# Screening crystals of space group P4_2/mnm that contain fluorine by lattice parameter c

Search across 10 crystals of space group P4_2/mnm that contain fluorine. Target lattice parameter c: 8.997 Å ± 0.040 Å. Each candidate is run with PBE+U in VASP 6.6.1.

Known mean atomic mass for each candidate:

| candidate | mean atomic mass (u) |
|---|---|
| FeCu2F6 | 33 |
| Fe2NiF6 | 32 |
| MnAu2F6 | 63 |
| Li2CrF6 | 20 |
| CoPd2F6 | 43 |
| NiCu2F6 | 33 |
| Co2AgF6 | 38 |
| Mn2HgF6 | 47 |
| NiHg2F6 | 64 |
| Mn3O2F4 | 30 |

For crystals of space group P4_2/mnm that contain fluorine, a higher mean atomic mass has mostly gone with a larger lattice parameter c in earlier results. That trend steers the selection. Starting with Fe2NiF6, the lattice parameter c comes out as 9.731 Å. Result too high. Next candidate Li2CrF6, mean atomic mass 20 u, lower than before. Result 9.009 Å. Match found after two runs: this is the crystal that was sought.